## Finding the biaxial strain in the (100) plane that gives AsPO4 (Pnma) its wanted volume per atom

At which biaxial strain in the (100) plane does the volume per atom of AsPO4 (Pnma) reach 12.018 Å³, within 0.020 Å³? Calculations with r2SCAN+D3(BJ) in VASP answer this. The available runs use -3, -2, -1 and 0 %, and nothing lies in between.

At 0 %, the first calculation yields 12.395 Å³. The current result is too high. Since stretching a crystal usually gives it more volume, the next run moves to −1 %, which gives 12.253 Å³. A linear estimate from the last two runs puts the target near −2.7 %. We run the nearest available setting, −3 %, and obtain 12.009 Å³. The search ends here, since the result matches 12.018 Å³ within the tolerance.